The question here is what share of K replaced by Rb brings the lattice parameter c of K2SeBr3Cl3 (R-3m) to 35.02 Å, to within 0.03 Å. Calculations with PBE+D3(BJ) in VASP answer it. The runs are limited to the following settings: 0, 25, 50, 75 and 100 %.

At 100 % the result is 35.58 Å.
The value from the first run is too high, and that run used the end setting of the range. So the only settings worth trying are on the opposite side. With 75 % the result is 35.33 Å.
The last two runs, joined by a straight line, hit the target at roughly 44 %. 50 % is the nearest setting I can use, and it gives 35.31 Å.
Good direction, too small a step. At 25 % the result is 35.25 Å.
That moved toward the target but fell short. The next run, at 0 %, gives 35.03 Å.
Good enough. The search ends here, after five runs in total.